This entry tracks a search over pressure for Fe2Co2Ni (C2/m). The target is a mean nearest-neighbour distance of 2.42 Å within 0.01 Å, and each run uses SevenNet-0 in SevenNet 0.13.0. Runs can be done at 0, 2.5, 5 and 10 GPa only.

The search starts at 0 GPa, which gives 2.48 Å. Because pressure usually brings the atoms closer together, a value that is too high means stepping toward 5 GPa. Result: 2.42 Å. This meets the tolerance. Search finished.